The question addressed is which of 13 crystals of space group I4/mmm reaches a shear modulus of 36.2 GPa, within 6.0 GPa. The shear modulus is obtained candidate by candidate from PET-MAD-S 1.6 calculations in UPET.

For each candidate, the mean nearest-neighbour distance is available from earlier calculations. The values are as follows.

| candidate | mean nearest-neighbour distance (Å) |
|---|---|
| Zr2HfCN2 | 2.29 |
| Al3In | 2.95 |
| Pb8Te4Se3S | 3.12 |
| SrLaBi | 3.45 |
| Zr2N2O | 2.04 |
| MoSi2 | 2.57 |
| TiAl3 | 2.71 |
| Ti2N2O | 1.89 |
| LaYSi | 3.08 |
| K2MgI4 | 3.07 |
| Bi2SeO2 | 2.51 |
| Hf3C2N | 2.29 |
| HfAgGe | 2.71 |

The choice of candidates is guided by earlier results for crystals of space group I4/mmm, in which a larger mean nearest-neighbour distance mostly accompanies a lower shear modulus. The first candidate is Ti2N2O, with a calculated shear modulus of 45.6 GPa. As the result exceeds the target, the next candidate should have a larger mean nearest-neighbour distance. Zr2N2O, at 2.04 Å, is chosen and yields 38.7 GPa. Accordingly, this is the crystal sought, and the search is concluded.